## Choice of the pressure for a prescribed density of SiC (R3m)

For SiC (R3m), the pressure required for a density of 3.25 g/cm³ within 0.01 g/cm³ is located by successive Vashishta runs in LAMMPS. Calculations are available only at the following settings: 0, 1.5, 3 and 6 GPa.

At 0 GPa, the initial calculation yields 3.23 g/cm³. It is known that pressure raises the density. As the value so far is too low, the search moves to 3 GPa, which gives 3.27 g/cm³.

A linear fit to the two most recent results places the target near 1.5 GPa. At 1.5 GPa, the nearest setting available, the result is 3.25 g/cm³. This lies within the tolerance, and the search ends.

The complete run sequence, in order of execution, is given below.

| pressure (GPa) | density (g/cm³) |
|---|---|
| 0 | 3.23 |
| 3 | 3.27 |
| 1.5 | 3.25 |